Among 9 crystals that contain lanthanum, we seek one whose band gap equals 4.735 eV within 0.200 eV, evaluating the candidates one after another with HISS in the unnamed code. The candidates and their volumes per atom, known from earlier calculations, are listed below.

| candidate | volume per atom (Å³) |
|---|---|
| LiLaO2 (P6_3/mmc) | 17.7 |
| LaAgO2 (R-3m) | 19.4 |
| LaPbO (P4/nmm) | 24.1 |
| LaAgO2 (P6_3/mmc) | 19.4 |
| LaY3O6 (Cm) | 14.1 |
| La2SnPbO2 (P4mm) | 23.7 |
| La2O3 (P-3m1) | 16.3 |
| La4SnPb3O4 (I4mm) | 23.9 |
| LaSnO (P4/nmm) | 23.2 |

Since earlier results for crystals that contain lanthanum show a larger volume per atom mostly accompanying a smaller band gap, the search among them relied on this tendency. The first calculation, for LaSnO, yields 0.000 eV. To raise the result, we choose a crystal with a smaller volume per atom, LiLaO2 at 17.7 Å³, which gives 5.210 eV. This is too high, so a crystal with a larger volume per atom comes next: LaAgO2 (R-3m), whose volume per atom is 19.4 Å³. It gives 4.656 eV. The search thus ends with this crystal as the one that was sought.